Here the search runs over 8 crystals that contain lanthanum, seeking a volume per atom of 27.764 Å³ within 0.600 Å³. We compute one candidate at a time, with r2SCAN in VASP.

The table below gives the known mean atomic mass of each candidate.

```
candidate   structure  mean atomic mass (u)
LaNbSn2O6      P4/mmm                    57
La2MgTiO6      P4/mmm                    45
LaAsTe           Pnma                   114
LaYSi2O7         C2/c                    36
La2LuInO6          R3                    66
LaSi             Pnma                    83
Cs2NaLaCl6      Fm-3m                    64
LaMgNi2S6       Fm-3m                    47
```

For crystals that contain lanthanum, previous results suggest that the volume per atom is mostly larger where the mean atomic mass is higher. The choice is guided by this.

We calculate La2LuInO6 first and obtain 15.341 Å³. The value is below the target, so we turn to a crystal with a higher mean atomic mass. For LaAsTe, at 114 u, the result is 28.875 Å³. The value exceeds the target, so we turn to a crystal with a lower mean atomic mass. For LaSi, at 83 u, the result is 25.836 Å³. The search ends without a match. On the results so far and the rule guiding the search, the crystal sought should have a mean atomic mass between 83 u and 114 u, yet none of the untried candidates falls in that range. The closest result was that of LaAsTe, at 28.875 Å³.